The task is to find the strain along [001] under uniaxial stress at which Ta3Nb3C4N2 (Pm) has a density of 10.184 g/cm³, to within 0.009 g/cm³. The calculations use PBE in SIESTA 5.4.2. The choice of settings is limited to 0, +1.5, +3 and +4.5 %.

The first run, at 0 %, gives 10.303 g/cm³. It is known that stretching a crystal usually lowers its density. The value so far is too high, so the next run uses +3 %, with a result of 10.178 g/cm³. This meets the target of 10.184 g/cm³ within the tolerance, and the search stops. Between the runs, the value of 10.184 g/cm³ itself is reached at roughly +2.86 %.